This brief looks for the strain along [0001] under uniaxial stress at which Na2TaNbO6 (R3) has a band gap of 2.644 eV, to within 0.004 eV. The calculations use LDA and are run with GPAW. Structural relaxation was done beforehand, with PBE. For reference, the available settings are -0.75, 0, +0.75 and +1.5 %, and no others.

A first run is made at +1.5 %. The result is 2.705 eV. A value above the target at the outermost setting leaves settings on one side only. The next, 0 %, yields 2.642 eV. This falls within the tolerance, so the search is complete.